We look for the thickness of a film with (11-20) faces that gives Al2AsP (R3m) a minimum direct gap of 2.108 eV, within 0.060 eV. Each run is an HSE06@PBE calculation in GPAW. The atom positions and cell shapes come from an earlier relaxation with PBEsol. Runs were possible at a fixed set of settings only. These were 5.9, 9.9, 13.8 and 17.8 Å.

The search begins at 13.8 Å, with a result of 1.970 eV. The result is below the target. We need a second point to learn the direction. At 5.9 Å, we get 0.965 eV. This made things worse. A run on the other side, at 17.8 Å, gives 2.143 eV. This is close enough to the target of 2.108 eV. The search stops after three runs.